**Finding the biaxial strain in the (001) plane that gives Sn4SeS3 (Cmmm) the density we want**

This example shows how to search for the biaxial strain in the (001) plane that brings the density of Sn4SeS3 (Cmmm) to 5.189 g/cm³, within 0.006 g/cm³. Each run is a MACE-MPA-0 calculation in MACE. Only the following settings are available for the runs: 0, +0.75, +1.5 and +2.25 %.

We begin at +1.5 %, which gives 5.150 g/cm³. So far the value is too low. Since stretching a crystal usually lowers its density, the next setting to try is 0 %, which gives 5.226 g/cm³.

The last two runs define a straight line, which crosses the target near +0.73 %. The closest setting on offer is +0.75 %. It gives 5.188 g/cm³. This is near enough to 5.189 g/cm³, so we stop after three runs.